# Finding a crystal with the wanted mean nearest-neighbour distance among crystals that contain potassium

This search covers 12 crystals that contain potassium. The goal is a mean nearest-neighbour distance of 2.2852 Å within 0.0600 Å, and we calculate candidates one at a time using PET-OMat-S in UPET.

The table below lists the mean atomic mass of each candidate, which is already known.

```
candidate	structure	mean atomic mass (u)
K3Sb	P6_3/mmc	59.76
KHf2AsO6	Amm2	56.70
KGdMo2O6	P4/mmm	48.42
K6ZnS4	P6_3mc	38.93
KHgSb	P-6m2	120.48
K5Sr2Bi3	I4/mmm	99.77
KLaMg2O4	P4/mmm	36.33
KNaSn7	P3m1	99.23
KTlI2	P4/mmm	124.32
K2Hg3Ge2Se8	C2	97.13
K2NaScF6	P4/mmm	26.01
K3Fe2Cl7	I4/mmm	39.76
```

To pick the next candidate, it helps that in earlier results for crystals that contain potassium, those with a higher mean atomic mass mostly had a larger mean nearest-neighbour distance.

First up is K3Sb, with a mean nearest-neighbour distance of 3.5700 Å. The value lies above the target, and K2NaScF6, whose mean atomic mass of 26.01 u is lower, is tried next. The result is 2.2472 Å. That matches the target of 2.2852 Å, and the search ends after two runs.